Dependence of the volume per atom of BN (P6_3/mmc) on biaxial strain in the (0001) plane

Using PBE+rVV10L in VASP 6.6.1, we search for the biaxial strain in the (0001) plane at which BN (P6_3/mmc) has a volume per atom of 8.80 Å³, to within 0.05 Å³. Calculations are available only at -4.5, -3, -1.5 and 0 %.

The calculation at 0 %, the starting point, gives 9.39 Å³. The value so far is too high. Since stretching a crystal usually gives it more volume, the next run used -1.5 %, which gave 9.08 Å³. From the last two runs, a linear estimate puts the target at about -2.9 %. The closest available setting is -3 %, which gives 8.78 Å³. This result lies within the tolerance, which ends the search after three runs.